### Exercise: the pressure that gives HfTiSnPbO6 (F-43m) a chosen volume per atom

Find the pressure at which HfTiSnPbO6 (F-43m) has a volume per atom of 12.85 Å³, within 0.03 Å³. The runs use PBEsol in VASP. Runs are possible only at 0, 3, 6 and 9 GPa.

At 9 GPa, the first run gives 12.28 Å³. So far the result is too low, and pressure lowers the volume per atom. This points to 3 GPa, which gives 12.63 Å³. Drawing a straight line through the last two points puts the target near -0.8 GPa. We run the nearest setting, 0 GPa, and get 12.83 Å³. This is within the tolerance, and the search stops here, after three runs.